A target density and where to find it among crystals that contain sulfur

Which of these 13 crystals that contain sulfur has a density of 4.582 g/cm³, within 0.070 g/cm³? The density is calculated for one candidate at a time with PET-OMat-S in UPET. The mean atomic mass of each candidate is known in advance and listed here.

| candidate | structure | mean atomic mass (u) |
|---|---|---|
| MgSnSeS | R3m | 63.5 |
| LiCuS | P4/nmm | 34.2 |
| Cs2AlGaS4 | C2 | 61.3 |
| Ti2FeSeS2 | C2 | 49.1 |
| Zn2PbSeS2 | I-4m2 | 80.2 |
| Mg4Hg4Se3S5 | R3m | 81.0 |
| Li2Cu2WS4 | I-42m | 50.3 |
| MgSn2Se2S | P-3m1 | 75.3 |
| Sn4TeSeS2 | C2/m | 93.2 |
| ZnCd2Se2S | Imm2 | 80.0 |
| AlGa2InS6 | R3 | 47.4 |
| Zn2CdHgS4 | Cm | 71.5 |
| LaLu3S4 | Pm-3m | 99.0 |

For crystals that contain sulfur, the mean atomic mass and the density have mostly risen together in earlier results. So we pick candidates with that in mind. First up is Cs2AlGaS4, with a density of 3.107 g/cm³. Since the result is too low, we turn to Sn4TeSeS2, which has a higher mean atomic mass (93.2 u). It gives 5.626 g/cm³. By a linear estimate, the target needs a mean atomic mass of about 80.0 u. Among the remaining crystals, ZnCd2Se2S is closest at 80.0 u. Its result is 5.044 g/cm³. Drawing a straight line through the last two results, the target should lie near a mean atomic mass of 69.5 u. The closest remaining candidate is Zn2CdHgS4 (71.5 u), which gave 5.106 g/cm³. With Zn2CdHgS4 the result moved further from the target, so the mean atomic mass is only a rough guide. We continue. Since the result is too high, we turn to MgSnSeS, which has a lower mean atomic mass (63.5 u). It gives 4.565 g/cm³. That fits the target of 4.582 g/cm³. The crystal is found after five runs.